# A worked example: share of Pt replaced by Pd and the density of states near the Fermi level of PtAs2 (Pa-3)

Here we search for one setting. What share of Pt replaced by Pd brings the density of states near the Fermi level of PtAs2 (Pa-3) to 0.163 states/eV per atom? We accept any result within 0.006 states/eV per atom. The runs use VASP 6.6.1 with r2SCAN. The answer must come from the settings we can actually run. Those are 25, 50, 75 and 100 %, and only those.

We start at 100 %. The result is 0.206 states/eV per atom. We started at the extreme setting. The value was too high. So we can only move in one direction, and 75 % comes next. It gives 0.164 states/eV per atom. This is within the tolerance, and the search ends. In total we made two runs.